Our target is a mean nearest-neighbour distance of 2.125 Å for Y2Sc3In3N8 (Cmm2), with a tolerance of 0.030 Å. The setting we vary is the share of Sc replaced by Al, and each run uses PET-OMAD-S in UPET 0.3.1. Runs are limited to 0, 33.3, 66.7 and 100 %, and no other setting can be chosen.

A first run at 100 % yields 2.033 Å. The first run used the setting at one end of the available range, and its result was too low. That leaves only the settings on one side, so the workflow moves on to 66.7 %, which gives 2.195 Å. The search ends without a setting inside the tolerance. The target of 2.125 Å falls between the results of 66.7 % and 100 %, two neighbouring settings, but neither lands close enough. The better of them is 66.7 %, at 2.195 Å. Linear interpolation between the two results gives about 81 % for the target.